For Fe (bcc), the net spin moment per atom should come to 2.13 μB, within 0.01 μB, and the task is to find the thickness of a film with (111) faces that does this. Calculations are made with LDA in VASP 6.6.1. The structures used here come from earlier relaxations with PBEsol. Runs are possible only at the following settings: 4, 5.6, 7.2 and 8.9 Å.

The run at 4 Å comes out at 2.41 μB. The starting point was the extreme setting, and the value it produced was too high. Because no setting lies further out, the remaining candidates are all on one side. Running 5.6 Å gives 2.19 μB.

That moved toward the target without reaching it. Going further, to 8.9 Å, gives 2.14 μB. With 2.14 μB at 8.9 Å, the target of 2.13 μB is met. The search used three runs.